The volume per atom of MgH2 (rutile) is to be brought to 10.53 Å³, within 0.20 Å³, by choosing the share of Mg replaced by Ca. Each run is a PBEsol calculation in VASP 6.6.1. Restrict the search to 0, 25, 50 and 100 %, since these are the only settings at which runs can be carried out.

The first run, at 0 %, gives 10.00 Å³.

Since the first run was already at an end of the range and came out too low, all remaining settings lie on one side. 25 % is next and gives 11.23 Å³. Between the neighbouring settings 0 % and 25 % the result passes 10.53 Å³, but neither comes within the tolerance. The best available is 0 %, giving 10.00 Å³. Drawing a straight line between the two results, the target would be reached at about 11 %.